The question is which of 9 crystals of space group Cmmm has a transverse speed of sound of 2.81 km/s, within 0.04 km/s. We calculate the transverse speed of sound for one candidate at a time, with PET-OMat-S in UPET.

Previous calculations provide the mean nearest-neighbour distance of all candidates, and we summarise them in the table that follows.

| candidate | mean nearest-neighbour distance (Å) |
|---|---|
| MnPd7 | 2.74 |
| AlInCo4B4 | 2.03 |
| TaNbMo2 | 2.77 |
| Al3Pt5 | 2.62 |
| ZrGeO4 | 1.96 |
| LaIn2Ni | 2.78 |
| MnFeNiPt | 2.45 |
| Ta2NiO6 | 1.96 |
| Co2PtRh | 2.63 |

Among crystals of space group Cmmm, a larger mean nearest-neighbour distance mostly goes with a lower transverse speed of sound, as earlier results show. We use this to choose which candidate to calculate.

We start with ZrGeO4 and obtain a transverse speed of sound of 4.21 km/s. That is too high, so a crystal with a larger mean nearest-neighbour distance is next: Co2PtRh, with a mean nearest-neighbour distance of 2.63 Å. It gives 2.79 km/s. This value matches the target of 2.81 km/s, so the crystal is the one sought, and we stop here.